# Locating the biaxial strain in its plane that gives GaS (single layer) a chosen electron affinity

This brief seeks the biaxial strain in its plane that brings the electron affinity of GaS (single layer) to 4.01 eV within 0.04 eV, using HSEsol in VASP 6.6.1. Structures come from an earlier relaxation with PBE. No settings other than 0, +1.2, +2.4 and +4.8 % are available for calculation.

At +1.2 %, the first result is 3.81 eV.
The value is too low. With only one run the direction is unknown, so a second run follows at +4.8 %, giving 4.50 eV.
A linear estimate from the last two runs puts the target near +2.2 %. The closest setting available, +2.4 %, gives 4.04 eV.
That meets the target of 4.01 eV within the tolerance, and the search stops after three runs.